At what pressure does the density of LaIr3Si2 (P6/mmm) come to 13.304 g/cm³, within 0.020 g/cm³? I answered this with PBEsol calculations in VASP. Only a fixed set of settings was available for the calculations, namely 0, 2.5, 5 and 7.5 GPa, so the answer has to be one of these.

Starting at 0 GPa gives a value of 12.888 g/cm³.

It is known that pressure raises the density. As the result up to this point was too low, this pointed towards 5 GPa, which gave 13.175 g/cm³.

A linear estimate from the last two runs puts the target at roughly 7.2 GPa, so the next run was at 7.5 GPa, the closest setting available. It gives 13.312 g/cm³.

This is close enough to 13.304 g/cm³ to meet the tolerance, and so the search ended.